Among 13 crystals that contain copper, a Fermi velocity of 8.755 ×10⁵ m/s, within 0.300 ×10⁵ m/s, is sought. Each candidate is calculated in turn with PBEsol in ABINIT. Values of the volume per atom, taken from earlier calculations, are listed for all candidates.

| candidate | structure | volume per atom (Å³) |
|---|---|---|
| AlCuAg | half-Heusler | 16.512 |
| CuSn2 | I4/mmm | 20.881 |
| MgCuSn | half-Heusler | 19.441 |
| GaCuTeO | P3m1 | 18.140 |
| Al2CuAg | Heusler | 14.579 |
| CuAgPdSn | F-43m | 15.898 |
| CuPt | WC type | 13.426 |
| HfInCu2 | Heusler | 15.772 |
| Al2CoCu | Heusler | 12.020 |
| ScCu | CsCl type | 16.538 |
| TaCuRu2 | Heusler | 13.981 |
| TiAlNiCu | F-43m | 12.753 |
| CoCu | WC type | 10.906 |

Earlier results for crystals that contain copper show that a larger volume per atom mostly goes with a higher Fermi velocity. This guides the choice of candidates.

1. The first candidate is CuPt, with a Fermi velocity of 7.425 ×10⁵ m/s.
2. The value lies below the target, so Al2CuAg is chosen for its larger volume per atom, 14.579 Å³. It yields 8.941 ×10⁵ m/s.

This is within the tolerance, and the search stops at this crystal after two runs.